### Which of the crystals of space group P4/mmm has the desired maximum zone-centre phonon frequency without LO shift?

The aim was to find, among 11 crystals of space group P4/mmm, a crystal whose maximum zone-centre phonon frequency without LO shift is 582.6 cm⁻¹ to within 20.0 cm⁻¹. Each candidate was calculated separately using PBE in GPAW. The table below gives the bulk modulus of the candidates, taken from earlier calculations.

<table>
<tr><th>candidate</th><th>bulk modulus (GPa)</th></tr>
<tr><td>AlGaBi2</td><td>42.65</td></tr>
<tr><td>Mn3Zn2Al</td><td>114.14</td></tr>
<tr><td>TiTaW2</td><td>218.19</td></tr>
<tr><td>HfTiC2</td><td>240.47</td></tr>
<tr><td>HfTaC2</td><td>282.65</td></tr>
<tr><td>LiAgCl2</td><td>37.73</td></tr>
<tr><td>YPbPS</td><td>69.86</td></tr>
<tr><td>TiNbC2</td><td>280.41</td></tr>
<tr><td>TaCo2Rh</td><td>250.27</td></tr>
<tr><td>FeSi2</td><td>181.02</td></tr>
<tr><td>NbCu</td><td>162.47</td></tr>
</table>

Among crystals of space group P4/mmm, a higher bulk modulus has generally gone together with a higher maximum zone-centre phonon frequency without LO shift in earlier results. The selection here is guided accordingly.

The first candidate is HfTaC2, with a calculated maximum zone-centre phonon frequency without LO shift of 637.0 cm⁻¹.

That is too high, so the next candidate should have a lower bulk modulus: TaCo2Rh, at 250.27 GPa. It gave 246.0 cm⁻¹.

A linear estimate from the last two points places the target near a bulk modulus of 278.14 GPa. The closest remaining candidate is TiNbC2, at 280.41 GPa, which yielded 595.2 cm⁻¹.

This is the crystal in question, and the search ends after three runs.